Candidates: 13 crystals of space group P4/nmm that contain chlorine. Target density: 4.865 g/cm³, within 0.200 g/cm³. Method: PBE in GPAW, one candidate at a time.

The table below gives the known mean atomic mass of each candidate.

```
candidate  mean atomic mass (u)
LuClO                     75.47
TiBrCl                    54.41
CsLiBrCl                  63.80
BaClF                     63.93
CrBrCl                    55.78
SrClF                     47.36
SnClF                     57.72
HfBrCl                    97.95
CsLiCl2                   52.69
ZrBrCl                    68.86
CaClF                     31.51
SrAgSeCl                  77.48
PbClF                     87.22
```

Among crystals of space group P4/nmm that contain chlorine, a higher mean atomic mass mostly goes with a higher density. Earlier results show this. The choice of candidate follows it.

1. The first candidate is CsLiBrCl. Its density comes out at 3.281 g/cm³.
2. Too low. PbClF, with a higher mean atomic mass of 87.22 u, comes next. It yields 6.877 g/cm³.
3. A straight line through the last two results puts the target at a mean atomic mass of about 74.12 u. Of the remaining candidates, LuClO comes nearest, at 75.47 u. It gives 6.523 g/cm³.
4. The value lies above the target. A candidate with a lower mean atomic mass is needed. BaClF, at 63.93 u, gives 4.391 g/cm³.
5. A straight line through the last two results points to a mean atomic mass of roughly 66.50 u. Among those left, ZrBrCl is nearest with 68.86 u. Its result is 4.972 g/cm³.

The result matches 4.865 g/cm³. This crystal is the answer.